The target is a mean nearest-neighbour distance of 2.4753 Å for ZnCdSeS (Pmm2), with a tolerance of 0.0010 Å. The setting to be varied is the biaxial strain in the (001) plane. All runs use PBE in CP2K 2026.2. The choice of setting is limited. A run can be made at -1.6, -0.8, 0, +0.8 and +1.6 % only.

A first calculation at 0 % yields 2.4690 Å. So far the result is too low. It is known that stretching a crystal usually moves its atoms apart. The search therefore moves to +1.6 %. The value there is 2.4810 Å. A straight line through the two latest results suggests about +0.84 %. Since +0.8 % is the nearest setting, we run there. It gives 2.4747 Å. The target of 2.4753 Å is thus met. The search required three runs.